## Which pressure gives TaNi2 (I4/mmm) the right density

The question here is at which pressure the density of TaNi2 (I4/mmm) reaches 13.45 g/cm³, within 0.04 g/cm³. We'll answer it with PBEsol calculations in VASP. We can only run it at 0, 5, 10 and 15 GPa, so those are the settings to pick from.

Starting at 0 GPa, we get 12.93 g/cm³. We know that pressure raises the density. With the current value too low, the sensible next step is 10 GPa, and that gives 13.45 g/cm³. This is close enough to 13.45 g/cm³, within the tolerance, so the search is done after two runs.